Finding the biaxial strain in the (001) plane that gives ScAlN2 (P4/mmm) a chosen density

At what biaxial strain in the (001) plane does the density of ScAlN2 (P4/mmm) come to 4.240 g/cm³, within 0.010 g/cm³? Calculations with PBEsol in VASP answer this. The available settings are limited to -2.4, -1.2, 0, +1.2 and +2.4 %.

We start at +1.2 % and get 4.104 g/cm³. Our current value is too low, and stretching a crystal usually lowers its density. The search therefore moves to 0 %, which gives 4.171 g/cm³. Drawing a straight line through the last two results, we expect the target near -1.2 %. We take the closest available setting, -1.2 %, and get 4.239 g/cm³. The result falls within the tolerance, so the search is finished after three runs.